For MgCdF4 (Cmmm), the biaxial strain in the (010) plane is sought at which the in-plane stress equals -4.37 GPa to within 0.70 GPa. The calculations employ PET-OMAD-S and were run in UPET. Only the settings -3, -1.5, +1.5 and +3 % are open to calculation in the present work.

The initial run was made at -3 % and produced -8.63 GPa.

Because more stretching needs more tensile stress, a value that is too low indicates which side of the range to pursue. The run at -1.5 % was chosen on that basis and yields -3.96 GPa.

The search is therefore complete: -1.5 % gives -3.96 GPa, which meets the target.

An interpolation between the runs indicates that a value of exactly -4.37 GPa corresponds to roughly -1.63 %.